This section follows a search among 14 crystals of two elements for a Fermi velocity of 5.1 ×10⁵ m/s, within 0.4 ×10⁵ m/s, in which the candidates are calculated one at a time with PBEsol in GPAW. Earlier calculations provide the mean nearest-neighbour distance for every candidate, as collected below.

```
candidate             mean nearest-neighbour distance (Å)
NbRe3 (Cmmm)                                         2.68
Ag3Hg (Cu3Au type)                                   2.92
Mg2Cd (antifluorite)                                 2.88
TiNb (R-3m)                                          2.79
InTl (R-3m)                                          3.35
MoN (zinc blende)                                    1.99
Ta2V (Fmmm)                                          2.66
GeSb (rock salt)                                     2.86
TiCo (P4/nmm)                                        2.46
Ir2P (antifluorite)                                  2.40
YAl (CsCl type)                                      3.09
NbMo3 (R-3m)                                         2.73
MnSe (zinc blende)                                   2.52
GaRu3 (I4/mmm)                                       2.62
```

Previous calculations on crystals of two elements indicate that the Fermi velocity is mostly higher where the mean nearest-neighbour distance is larger. This relation, limited to crystals of two elements, is used to choose the next candidate. A first calculation, for TiCo, gives 2.1 ×10⁵ m/s. The value is below the target, and the next candidate is therefore NbRe3, whose mean nearest-neighbour distance of 2.68 Å is larger. Its result is 5.3 ×10⁵ m/s. The value lies within the tolerance, so this is the crystal the search was meant to find.